# Which biaxial strain in the (001) plane brings Cu3AsS4 (Pmn2_1) to the target minimum direct gap?

At which biaxial strain in the (001) plane does the minimum direct gap of Cu3AsS4 (Pmn2_1) come to 0.163 eV, within 0.007 eV? We answer this with r2SCAN calculations in VASP. Calculations are only available at the following settings: -1.6, -0.8, 0 and +0.8 %.

We start at 0 %, which gives 0.212 eV.
The value is too high. With a single run we cannot yet tell the direction, so the next run is at +0.8 %, which gives 0.167 eV.
This meets the target of 0.163 eV within the tolerance, so no further runs are needed.